## Matching the Young's modulus of MgSe (rock salt) to a target through the share of Se replaced by Te

At which share of Se replaced by Te does the Young's modulus of MgSe (rock salt) reach 87 GPa, within 2 GPa? Calculations with PET-OMat-S in UPET 0.3.1 answer this. The possible settings are 0, 16.7, 66.7, 83.3 and 100 %, and no others.

Starting at 16.7 %, we obtain 93 GPa.

Since the value is too high and one run leaves the direction open, we test 83.3 % and get 80 GPa.

A straight line through the last two runs reaches the target near 47 %. The nearest available setting, 66.7 %, gives 82 GPa.

Neither 16.7 % nor 66.7 %, which are neighbours among the available settings, gives a result within tolerance, although 87 GPa lies between the two. The nearest result is 82 GPa, from 66.7 %. Interpolating linearly gives about 44 %.

The runs described above, in sequence:

```
share replaced (%)	Young's modulus (GPa)
16.7	93
83.3	80
66.7	82
```